### Search for the pressure at which WMo2C3 (P-6m2) reaches a target volume per atom

The target is a volume per atom of 10.068 Å³ for WMo2C3 (P-6m2), with an accepted deviation of 0.010 Å³. The required pressure is found from a series of PBEsol calculations in VASP. Runs are possible at the following settings only: 0, 3, 6 and 9 GPa.

Starting at 3 GPa, the first result is 10.145 Å³. So far the result is too high. It is known that pressure lowers the volume per atom. The search is therefore moved to 6 GPa, and 10.070 Å³ is obtained. The target is thereby met within the tolerance, so no further runs are made.